### Searching crystals of space group Pmn2_1 for a given shear modulus

Which of 12 crystals of space group Pmn2_1 has a shear modulus of 38.1 GPa, within 2.0 GPa? I calculate the shear modulus with PET-OMat-S in UPET, one candidate at a time.

The following table lists the volume per atom for every candidate, as known from earlier calculations.

| candidate | volume per atom (Å³) |
|---|---|
| Cd3WN4 | 15.850 |
| ZrMnSi2 | 14.719 |
| GaPt2Sb | 18.428 |
| NiPtSi2 | 13.825 |
| TiTaSiGe | 16.245 |
| FeNiGe2 | 13.422 |
| HfTaSiGe | 17.664 |
| ZrTaSiGe | 17.804 |
| FeTeS | 17.389 |
| Li2MnAlO4 | 10.764 |
| AlGaInSbAs2 | 27.694 |
| Ti2NiPtSi2 | 14.138 |

Earlier results on crystals of space group Pmn2_1 link a larger volume per atom to a lower shear modulus in most cases, and I rely on that when picking candidates.

1. I begin the search with HfTaSiGe and obtain a shear modulus of 57.2 GPa.
2. Too high, so the next candidate should have a larger volume per atom. I pick GaPt2Sb, with 18.428 Å³, which gives 39.4 GPa.

With this crystal I have found the one with 38.1 GPa, after two runs in all.